Which of 10 crystals that contain yttrium has an effective hole mass of 1.86 mₑ, within 0.06 mₑ? To find out, the effective hole mass is calculated with LAK in VASP for one candidate at a time. Before these calculations, the structures were relaxed with a different method, r2SCAN. Earlier calculations provide the band gap of every candidate. These values are collected in the following table.

| candidate | band gap (eV) |
|---|---|
| Y2Al3B3N8 (Pm) | 1.989 |
| YSc4InN6 (Cm) | 1.051 |
| YScAl2O6 (P2_1/c) | 4.052 |
| Y3Sc4N7 (Cm) | 0.677 |
| YTaNi2Sn2 (R3m) | 0.492 |
| Y2TaNbO8 (P2) | 4.135 |
| LuYAl2O6 (P2_1/c) | 3.727 |
| LuYTaNbO8 (P2) | 4.118 |
| Y5GaN6 (Amm2) | 1.306 |
| YSc6GaN8 (P-1) | 0.947 |

Among crystals that contain yttrium, a larger band gap mostly goes with a larger effective hole mass, as earlier results show. This tells us which candidates to try first. The search opens with YScAl2O6, which gives 1.29 mₑ. We are below the target, so a crystal with a larger band gap comes next. For Y2TaNbO8, with 4.135 eV, the value is 1.85 mₑ. This value lies within the tolerance of the target, so this crystal is the one we were looking for.